**Tuning the mean nearest-neighbour distance of SiC (wurtzite) by pressure**

For SiC (wurtzite), the pressure is adjusted until the mean nearest-neighbour distance comes to 1.8925 Å, within 0.0020 Å. The mean nearest-neighbour distance is calculated with SevenNet-0 in SevenNet. Runs are available only at 0, 5, 10 and 15 GPa.

The first setting is 10 GPa. It gives 1.8656 Å.

The last result was too low. The next setting was chosen on the side indicated by a known effect. That effect is that pressure usually brings the atoms closer together. With 0 GPa, the value is 1.8927 Å.

No further runs are needed. The tolerance is met.

Interpolation between the runs puts an exact 1.8925 Å at about 0.07 GPa.